Using PBEsol in Quantum ESPRESSO, the volume per atom was computed candidate by candidate to find, among 11 crystals that contain zirconium, one at 10.3 Å³ within 0.4 Å³.

For all candidates, the mean atomic mass was available beforehand and is listed below.

| candidate | mean atomic mass (u) |
|---|---|
| ZrSnSe4 (I-4) | 87.64 |
| Zr2Hf2TiN5 (Immm) | 65.73 |
| BaSrZrPbO6 (F-43m) | 61.94 |
| Ba2ZrHfO6 (P4/mmm) | 64.04 |
| ZrHfPb2O6 (Fm-3m) | 78.01 |
| ZrCuPb2 (P4/nmm) | 142.29 |
| Zr2SiGeO8 (Cmm2) | 34.26 |
| ZrTi3O8 (P-42m) | 30.23 |
| Zr2TaSi3C6 (P3m1) | 43.31 |
| Zr2Hf4C5N (Pm) | 80.87 |
| ZrNb2 (P-6m2) | 92.35 |

The selection relied on a trend observed earlier for crystals that contain zirconium: where the mean atomic mass was higher, the volume per atom was mostly larger as well. The first candidate was Ba2ZrHfO6, with a calculated volume per atom of 14.5 Å³. The result exceeded the target, so a candidate with a lower mean atomic mass was calculated next. For Zr2TaSi3C6, with 43.31 u, the result was 12.7 Å³. As the result was too high, ZrTi3O8 followed, with a lower mean atomic mass of 30.23 u. It gave 10.0 Å³. This crystal was therefore identified as the one sought, and the search ended after three runs.